Setting biaxial strain in the (0001) plane so that NaNO3 (R-3c) has the wanted minimum optical phonon frequency

Which biaxial strain in the (0001) plane gives NaNO3 (R-3c) a minimum optical phonon frequency of 29.25 cm⁻¹, within 1.00 cm⁻¹? Each run is a PBE+D3 calculation in SIESTA 5.4.2. Calculations can be done at -3, -2, -1 and 0 % only.

At 0 % the calculation gives 55.14 cm⁻¹. First run at an extreme setting: the value is too high. All remaining settings lie on one side of it. Next is -1 %, with a result of 49.57 cm⁻¹. Continuing in the same direction to -2 % gives 32.28 cm⁻¹. Still short of the target. Going further, to -3 %, gives 29.12 cm⁻¹. This is within the tolerance, so the search ends. An interpolation between runs gives about -2.96 % for exactly 29.25 cm⁻¹.